## Finding the number of layers that gives NiI2 (R-3m) the wanted electron affinity

The question here is at which number of layers the electron affinity of NiI2 (R-3m) reaches 4.985 eV, within 0.007 eV. I answer it with calculations using PBE+D3(BJ) in GPAW. The setup allows runs at 1, 2, 3 and 4 layers, with no settings in between or beyond these.

Starting at 3 layers, the calculation gives 4.965 eV. This is below the target. To see how the value responds, I run at 1 layer as well and get 4.819 eV. The last step went the wrong way, so the next run is at 4 layers, on the other side. It gives 4.983 eV. This meets the target of 4.985 eV within the tolerance, which ends the search.